Goal: find the share of Ba replaced by Sr at which the lattice parameter a of BaNiO2 (Cmcm) equals 5.519 Å to within 0.010 Å. Method: r2SCAN calculations in VASP. For this question, the set of allowed settings is fixed: 0, 25, 50, 75 and 100 %.

At 25 %, the first run gives 5.670 Å. This is too high. One run does not show which direction to go, so a second run is made at 50 %. It gives 5.622 Å. The result moved toward the target but did not reach it. So we go further, to 75 %, and get 5.574 Å. Continuing in the same direction, we run at 100 %. The result is 5.518 Å. The result meets the target of 5.519 Å within the tolerance. The search stops here. An interpolation between the runs places exactly 5.519 Å at about 99.6 %.

The table below lists all runs described above, in the order in which they were made.

| share replaced (%) | a (Å) |
|---|---|
| 25 | 5.670 |
| 50 | 5.622 |
| 75 | 5.574 |
| 100 | 5.518 |